### Biaxial strain in the (0001) plane and the volume per atom of BaNiSe2 (R-3m)

The task is to find the biaxial strain in the (0001) plane that brings the volume per atom of BaNiSe2 (R-3m) to 24.44 Å³. A deviation of up to 0.02 Å³ is accepted. We use SevenNet-l3i5 in SevenNet 0.13.0. Only the settings -1, 0, +1 and +2 % are available for runs.

A first run at 0 % gives 24.59 Å³.

A value that is too high calls for a change of setting. Since stretching a crystal usually gives it more volume, the change went toward −1 %. This gave 24.44 Å³.

This is within the tolerance, and the search ends.